# The mean nearest-neighbour distance of crystals of three elements: a search for a set value

Here we have 11 crystals of three elements. We want one whose mean nearest-neighbour distance is 2.71 Å, give or take 0.01 Å. The runs use EAM in LAMMPS, one candidate at a time. For each candidate we already know the mean atomic mass:

```
candidate          mean atomic mass (u)
FeCoNi2 (Heusler)                 58.04
NiCu2Pt (F-43m)                   95.22
Ta2Ni5Pd5 (Pmmm)                  98.96
Fe2NiPd5 (I4/mmm)                 87.81
Al4CuPt (P4/mmm)                  61.09
FePd6Pt (P4/mmm)                 111.18
Fe2CoNi (Pmmm)                    57.33
AlW2Mo3 (Pm)                     113.75
NiCu9Pt2 (Cmmm)                   85.06
Fe2Ni5Pd (I4/mmm)                 63.95
Ta5CoMo4 (P4/mmm)                134.75
```

Earlier results for crystals of three elements show a pattern. Those with a higher mean atomic mass mostly have a larger mean nearest-neighbour distance. We use this to choose the next candidate. First we calculate Al4CuPt. Its mean nearest-neighbour distance is 2.55 Å. This lies below the target. So we move to a higher mean atomic mass. Ta2Ni5Pd5 has 98.96 u and gives 2.64 Å. A linear estimate through the two most recent results gives a mean atomic mass of about 128.41 u. Of the candidates still available, Ta5CoMo4 lies nearest at 134.75 u, and its result is 2.75 Å. Linear estimate puts the mean atomic mass at about 121.74 u, so AlW2Mo3 (113.75 u) is next. It gives 2.71 Å. It is within the tolerance, so the search ends with this crystal.